Which of 10 crystals of space group R-3m has a maximum zone-centre phonon frequency without LO shift of 182 cm⁻¹ within 20 cm⁻¹? Candidates are calculated one after the other with PET-MAD-S 1.6+D3(BJ) in UPET 0.3.1.

The table below gives the mean atomic mass for each candidate.

```
candidate   mean atomic mass (u)
Hf3Si3N8                   52.27
GaAlN2                     31.18
RbYF4                      41.73
La2SeCl2F2                 66.53
Li5Br2Cl3                  30.09
Sb2TeSe2                  105.81
K4HgAs2                    72.40
NaYF4                      31.31
BaSr3F8                    46.01
Sb2Te2Se                  115.54
```

Among crystals of space group R-3m, a higher mean atomic mass has mostly been found together with a lower maximum zone-centre phonon frequency without LO shift in earlier results. This trend is used to select candidates.

GaAlN2 is calculated first and gives 720 cm⁻¹. Since the value is above the target, Sb2TeSe2 is chosen next for its higher mean atomic mass of 105.81 u. It yields 206 cm⁻¹. A straight line through the last two results puts the target at a mean atomic mass of about 109.29 u. Of the remaining candidates, Sb2Te2Se comes nearest (115.54 u), and it gives 185 cm⁻¹. With this result the target of 182 cm⁻¹ is met. This is the crystal sought.